Calculations with PBE in Quantum ESPRESSO are used to find which of 12 crystals that contain zinc reaches a formation energy of −0.628 eV/atom, within 0.090 eV/atom. We go through the candidates one by one.

The mean atomic mass of every candidate is known beforehand and is shown below.

```
candidate,structure,mean atomic mass (u)
Zn7HgSe4S4,Pm,69
MgZnF4,Cmmm,28
Zn5Pb2SeS6,R3m,72
TiZnO3,R-3,32
Zn2AlGaIn2O8,R3m,42
Mg2ZnHgO4,I4mm,47
MnZn5Te4Se2,Cm,88
Zn3Hg3P4,P-43m,92
La2ZnNiS6,R-3,59
Zn3Ni3Sn2,Pmm2,76
ZnNiRuSn,P4mm,86
Mg6ZnSe7,R-3m,55
```

A trend from earlier results guides the choice. Among crystals that contain zinc, those whose mean atomic mass is higher mostly have a formation energy that is higher. First in line is MnZn5Te4Se2. The calculated formation energy is −0.477 eV/atom. The value is above the target. We therefore choose ZnNiRuSn, which has a lower mean atomic mass of 86 u, and obtain −0.060 eV/atom. For ZnNiRuSn the value went the wrong way, although the rule of thumb said otherwise. The mean atomic mass alone does not decide the outcome, and we continue. We are above the target, so the next crystal should have a lower mean atomic mass. Zn5Pb2SeS6 fits, with 72 u, and gives −0.622 eV/atom. The calculation for Zn5Pb2SeS6 gives −0.622 eV/atom, which is close enough. This is the answer.